Which of 8 crystals of space group P-6m2 that contain sulfur has a formation energy of −0.609 eV/atom, within a tolerance of 0.030 eV/atom? To answer this, the formation energy of individual candidates is calculated in turn with rev-vdW-DF2 in VASP 6.6.1.

Earlier calculations provide the mean nearest-neighbour distance for every candidate. These values are collected below.

| candidate | mean nearest-neighbour distance (Å) |
|---|---|
| Nb2WMoS8 | 2.4437 |
| W2MoSnS8 | 2.4596 |
| ZrReSe2S2 | 2.5510 |
| TaSnTe2S2 | 2.7315 |
| VWTe2S2 | 2.5591 |
| TaWS4 | 2.4451 |
| Mo2Te3S | 2.6561 |
| PtW3S8 | 2.4241 |

In selecting candidates, use is made of the observation, based on earlier results for crystals of space group P-6m2 that contain sulfur, that a larger mean nearest-neighbour distance is mostly associated with a higher formation energy.

For TaWS4, the first crystal considered, the formation energy comes out as −1.068 eV/atom. Since the result falls short of the target, the next candidate is chosen with a larger mean nearest-neighbour distance. This is Mo2Te3S, with a mean nearest-neighbour distance of 2.6561 Å, and its calculation yields −0.394 eV/atom. Linear estimation from the two latest results indicates a mean nearest-neighbour distance of about 2.5888 Å. Of those remaining, VWTe2S2 (2.5591 Å) is the nearest, and it gives −0.548 eV/atom. Drawing a straight line through the two most recent results, the target corresponds to a mean nearest-neighbour distance of roughly 2.5207 Å. Among the candidates left, ZrReSe2S2, with 2.5510 Å, lies closest, and its calculation gives −0.719 eV/atom. The guiding rule, applied to the results gathered so far, confines the mean nearest-neighbour distance of the wanted crystal to the range from 2.5510 Å to 2.5591 Å. No candidate that remains untried lies in that range, and the search accordingly concludes after four runs. Of the crystals examined, VWTe2S2 came closest, with −0.548 eV/atom.